# The minimum direct gap of crystals that contain magnesium: a search for a target value

Our question: which of 11 crystals that contain magnesium has a minimum direct gap of 0.972 eV, within 0.040 eV? We calculate the minimum direct gap for one candidate at a time, with WC in SIESTA.

Each candidate's mean nearest-neighbour distance is known from earlier calculations. The table lists them.

\begin{tabular}{lrr}
\hline
candidate & structure & mean nearest-neighbour distance (Å) \\
\hline
MgSiAs2 & I-42d & 2.44 \\
MgO2 & Pa-3 & 1.70 \\
MgPbS2 & R3m & 2.57 \\
MgSnO2 & R-3m & 2.27 \\
MgZnO2 & P-6m2 & 2.01 \\
Na2Mg2CS & P4mm & 2.46 \\
MgZnTeSe & Pmm2 & 2.58 \\
MgZn2CdTe4 & P3m1 & 2.70 \\
MgZrN2 & R-3m & 2.24 \\
NaMgAs & P4/nmm & 2.79 \\
CaMgHN & I-4m2 & 2.25 \\
\hline
\end{tabular}

We can use a trend seen in crystals that contain magnesium. Those with a larger mean nearest-neighbour distance mostly have a smaller minimum direct gap.

1. First up: MgZrN2. We get a minimum direct gap of 2.042 eV.
2. Above the target, so the next candidate should have a larger mean nearest-neighbour distance. MgZnTeSe, at 2.58 Å, gives 1.307 eV.
3. Draw a straight line through the last two results. It puts the target at a mean nearest-neighbour distance of about 2.73 Å. Of the candidates left, MgZn2CdTe4 comes nearest, at 2.70 Å. It gives 0.979 eV.

That does it. MgZn2CdTe4 gives 0.979 eV and meets the target of 0.972 eV, after three runs.